### Finding a crystal with a chosen formation energy among crystals that contain zirconium

This section describes a search over 11 crystals that contain zirconium. The target is a formation energy of -3.454 eV/atom, with a tolerance of 0.100 eV/atom, and each formation energy is computed with PBEsol in the unnamed plane-wave code, one candidate at a time. Each candidate's mean atomic mass is already available and is shown in the table.

```
candidate,mean atomic mass (u)
ZrHfNb2N4 (I-4m2),63.9
Zr2TaCo2Si3 (Cmc2_1),70.7
Zr3GeO8 (Cmmm),39.5
ZrHfO4 (P2_1/m),55.6
Sc2Zr2O7 (Fd-3m),34.9
ZrSi (Cmcm),59.7
Zr2TiGeO8 (Cmm2),35.9
Zr2TiO6 (C222),36.3
ZrMn2 (P6_3/mmc),67.0
ZrSn3S8 (R-3m),58.7
ZrHf2CN2 (P3m1),81.4
```

To choose among the candidates, we relied on a trend seen in earlier results for crystals that contain zirconium: a higher mean atomic mass mostly comes with a higher formation energy.

We start with ZrHf2CN2, which gives -1.625 eV/atom. Too high, so we move to a lower mean atomic mass. The candidate ZrHfO4 has 55.6 u and gives -3.509 eV/atom. Since this crystal meets the target, we stop here.